**Biaxial strain in the (001) plane required for a given longitudinal speed of sound of HfPtSi (half-Heusler)**

For HfPtSi (half-Heusler), the biaxial strain in the (001) plane is sought at which the longitudinal speed of sound equals 4.64 km/s within 0.01 km/s. All runs use PBEsol in Quantum ESPRESSO. Calculations are available only at the following settings: -1.2, 0, +1.2 and +2.4 %.

The search begins at 0 %, with a result of 4.71 km/s.

Too high, and with only one point the trend is unknown. A run at +2.4 % gives 4.57 km/s.

Drawing a straight line through the two latest results puts the target near +1.2 %. At +1.2 %, the nearest setting, the result is 4.64 km/s.

The search is complete after three runs, since the result lies within the tolerance.